Goal: among 9 crystals that contain gallium, find one with a maximum zone-centre phonon frequency without LO shift of 600 cm⁻¹ within 10 cm⁻¹. Each candidate is calculated in turn with MACE-MPA-0+D3(BJ) using MACE.

From earlier calculations, each candidate has a known bulk modulus:

```
candidate    structure  bulk modulus (GPa)
Ga4N3Cl3            Cm                35.4
Ga2In4Sb3P3         Cm                57.2
Ga5InAs3P3          Pm                76.8
Sc3AlGaN5         I4mm               211.5
ZnGa6SiN8           Pm               168.3
Ga3In2As5           Cm                62.2
YSc3GaN5           R3m               197.7
Al4GaAs5           I-4                86.9
Lu2ScGaO6        P-6m2               165.9
```

The choice is guided by earlier results for crystals that contain gallium: where the bulk modulus is higher, the maximum zone-centre phonon frequency without LO shift is mostly higher too.

The first candidate is Al4GaAs5, and its maximum zone-centre phonon frequency without LO shift comes out as 343 cm⁻¹.

Since the result falls short of the target, ZnGa6SiN8 follows, with a higher bulk modulus of 168.3 GPa, and yields 858 cm⁻¹.

With the value too high, Lu2ScGaO6 is tried next for its lower bulk modulus of 165.9 GPa. Result: 669 cm⁻¹.

No untried candidate has a bulk modulus between 86.9 GPa and 165.9 GPa, which is where the results so far and the search rule place the wanted crystal. The search therefore stops here. Of all results, the one for Lu2ScGaO6 came closest, with 669 cm⁻¹.